We are given 11 crystals that contain arsenic and wish to find one whose minimum direct gap lies within 0.040 eV of 0.184 eV. The minimum direct gap is computed for a single candidate at a time, with PBEsol in GPAW. The following table lists the mean nearest-neighbour distance of the candidates, as found in earlier calculations.

```
candidate	structure	mean nearest-neighbour distance (Å)
Rb2Li2AsBr	R3m	2.9620
MgCd2AsP	P3m1	2.6825
B2SbAs	P3m1	2.1184
GaIn2BAs4	I-4	2.2809
Al2GaIn2As5	Cm	2.4891
AlAsS4	I-4	2.2077
BaGa2As2	P2_1/c	2.6632
AlGa6As5P2	Cm	2.4180
Al6SbAs5	P3m1	2.4740
Al5GaAs6	Pmm2	2.4610
Al8SbAs7	Pm	2.4707
```

For crystals that contain arsenic, earlier results indicate that the minimum direct gap is mostly smaller where the mean nearest-neighbour distance is larger. We let this steer the search.

We begin with Al2GaIn2As5, and its minimum direct gap is found to be 0.564 eV. That is too high, so we turn to a crystal with a larger mean nearest-neighbour distance: MgCd2AsP, whose mean nearest-neighbour distance is 2.6825 Å. It gives 0.170 eV. So this is the crystal we were seeking, and no further candidates need be examined.